## Selecting from films that contain oxygen by electron affinity

Which of 14 films that contain oxygen has an electron affinity of 3.25 eV, within 0.10 eV? The electron affinity is calculated for one candidate at a time with PBE0@PBE in GPAW. Prior to these calculations, the structures were relaxed with PBE. As a starting point, the table below gives the band gap of each candidate, taken from earlier calculations.

| candidate | crystal structure | film | band gap (eV) |
|---|---|---|---|
| SrCO3(110) | Pnma | 5.6 Å | 5.999 |
| Ga2O3(0001) | R-3c | 4.5 Å | 4.678 |
| ZnP2O6(001) | C2/c | 4.7 Å | 5.408 |
| HfSiO4(110) | F-43m | 8.7 Å | 3.233 |
| YNbO4(100) | P2_1 | 15.6 Å | 5.431 |
| YAlO3(11-20) | R-3c | 8.0 Å | 6.252 |
| CsNa2BO3(100) | – | 9 Å, O at the surface | 4.070 |
| ZrSiO4(110) | I4_1/amd | 7.1 Å | 6.885 |
| SrMoO4(001) | I4_1/a | 12.2 Å | 6.207 |
| NbSi2BiO8(100) | I-4m2 | 10.3 Å | 4.092 |
| Sr2HfO4(010) | Pbam | 5.2 Å | 4.650 |
| ZnSnO3(0001) | R-3 | 9.5 Å | 4.410 |
| GaInO3(0001) | R-3 | 9.5 Å | 3.915 |
| AlGaWO6(100) | P-42_1m | 9.2 Å | 4.021 |

The choice of the next candidate follows a tendency seen in earlier results for films that contain oxygen, where a larger band gap mostly goes with a smaller electron affinity. We start with ZrSiO4(110), which gives 2.55 eV. Since the result is too low, the next candidate should have a smaller band gap. We choose YAlO3(11-20), with 6.252 eV, and obtain 1.80 eV. Contrary to the rule of thumb, YAlO3(11-20) takes the result further from the target. The band gap evidently does not decide alone, and we continue. With the result below the target, we continue with Ga2O3(0001), whose band gap is smaller at 4.678 eV. It gives 3.21 eV. This value agrees with the target of 3.25 eV within the tolerance, so this crystal is the one looked for.